There are 10 crystals that contain aluminium to choose from. We look for one with a band gap of 1.3 eV, within 0.1 eV, calculating one candidate at a time with revPBE in GPAW 26.7.0. The crystal structures had been relaxed beforehand with a different method, PBE. The mean atomic mass of every candidate is already known. The table lists it.

| candidate | mean atomic mass (u) |
|---|---|
| Sc2Al3BN6 (Cm) | 22.1 |
| AlGa3O6 (R32) | 33.2 |
| AlGaInN3 (P3m1) | 42.3 |
| AlGa2InSb4 (Pm) | 96.0 |
| AlInBi2 (R3m) | 139.9 |
| AlGa3Sb2As2 (Cm) | 78.7 |
| LuYAl2O6 (I-42m) | 41.4 |
| Al4NiRhMo2 (R-3m) | 57.7 |
| CaAl2InAs (P3m1) | 56.8 |
| Al5Ga3N8 (Cm) | 28.5 |

Among crystals that contain aluminium, a higher mean atomic mass has in earlier results mostly gone together with a smaller band gap. The search draws on this tendency. A first calculation for AlGa3Sb2As2 gives a band gap of 0.0 eV. Too low a result points to a crystal with a lower mean atomic mass. The choice is AlGaInN3, with 42.3 u. It yields 1.3 eV. This lies within the tolerance. This crystal is the one that was sought.